### Locating a specified change in volume per atom among point defects in crystals that contain tantalum

Among 10 point defects in crystals that contain tantalum, one with a change in volume per atom of 4.601 %, within 0.200 %, is sought. Calculations use PBE+D3(BJ) in the unnamed plane-wave code, one candidate per run.

Candidate distances to the site's neighbours from earlier calculations are tabulated below.

```
candidate,crystal structure,defect,mean distance to neighbours (Å)
TaPt3Se6S2,Pm,"Sb-doped, cell of 36 atoms",2.73
TaMoSe2S2,P-6m2,"P-doped, cell of 24 atoms",2.46
TaSeS,P3m1,"P-doped, cell of 36 atoms",2.47
Ta2NiS5,Cmcm,25% La,2.97
TaSnSe4,P-3m1,"Bi-doped, cell of 24 atoms",2.83
TaMo3S8,P-6m2,3.12% N,2.01
TaMoS4,P-6m2,"Br-doped, cell of 24 atoms",2.66
TiTaMo2S8,Pmm2,"Cl-doped, cell of 48 atoms",2.49
HfTaTeSe3,Pm,"Cl-doped, cell of 24 atoms",2.61
TaS2,P6_3/mmc,2.78% Cl,2.57
```

For point defects in crystals that contain tantalum, earlier results show that those with a larger distance to the site's neighbours mostly have a larger change in volume per atom. The next candidate is chosen on this basis.

The search starts with Cl-doped TiTaMo2S8, which gives 0.536 %. Since the value falls short of the target, Bi-doped TaSnSe4 is chosen next for its larger distance to the site's neighbours of 2.83 Å. Result: 4.736 %. This crystal is the one sought. The search is complete.